To find the biaxial strain in the (001) plane at which Sr2ZrHfO6 (I4/m) has a band gap of 6.932 eV (within 0.008 eV), I ran GLLB-SC calculations in GPAW. These runs start from structures that had already been relaxed with PBE. Runs are restricted to the following settings: -1.5, -1, -0.5 and 0 %.

The first run, at 0 %, gives 6.873 eV. The opening run was at the limit of the settings and gave too low a value. All other settings are therefore on the same side, and -1 % came next. It returned 6.949 eV. Since the results at -1 % and 0 % bracket the target, I ran -0.5 % next, which lies between them. It gives 6.910 eV. There is no setting between -1 % and -0.5 %, and the target of 6.932 eV sits between their results without either being within the tolerance. The closest is -1 %, giving 6.949 eV. A linear estimate for the target is about -0.78 %.